The density of MnFeNi3Pd3 (Amm2) depends on the biaxial strain in the (001) plane. Target: 9.83 g/cm³, tolerance 0.02 g/cm³. Each run is a PBEsol calculation in VASP. The calculations cover -1.5, 0, +1.5 and +3 %. No other settings are available.

First run, at +1.5 %: 9.94 g/cm³. The value so far is too high. Since stretching a crystal usually lowers its density, the next setting is +3 %. It gives 9.83 g/cm³. This falls within the tolerance, and the search is done.